The target is a work function of 3.724 eV, within 0.040 eV. There are 9 films with (110) faces that contain bismuth to choose from. Candidates are calculated one by one, using r2SCAN in the unnamed code. Each candidate's mean nearest-neighbour distance comes from an earlier calculation. The table gathers these values.

| candidate | crystal structure | film | mean nearest-neighbour distance (Å) |
|---|---|---|---|
| Sr2SnBiP2(110) | P4mm | 9.4 Å | 2.682 |
| In2Ni3Bi2(110) | C2/m | 7.9 Å | 2.563 |
| PbBi(110) | P4/mmm | 10.0 Å | 3.349 |
| Ga5Bi3As2(110) | – | 11 Å, As at the surface | 2.598 |
| Ti10Ta5Bi3P2(110) | – | 12 Å, P at the surface | 2.769 |
| YBi(110) | rock salt | 11.0 Å | 3.111 |
| LaBiTe2O(110) | P4/nmm | 6.4 Å | 2.684 |
| Ba2FeBiO6(110) | Fm-3m | 11.7 Å | 2.061 |
| LiMgBi(110) | half-Heusler | 11.4 Å | 2.796 |

Among films with (110) faces that contain bismuth, a larger mean nearest-neighbour distance mostly goes with a smaller work function. Earlier results show this. We use it to pick the next candidate.

Ti10Ta5Bi3P2(110) is calculated first. The result is 4.052 eV. Too high. The next candidate needs a larger mean nearest-neighbour distance. That is YBi(110), at 3.111 Å. Its result is 3.872 eV. That is too high. So the next crystal should have a larger mean nearest-neighbour distance. The choice is PbBi(110), with a mean nearest-neighbour distance of 3.349 Å. It gives 3.721 eV. PbBi(110) gives 3.721 eV. This meets the target of 3.724 eV. The search took three runs.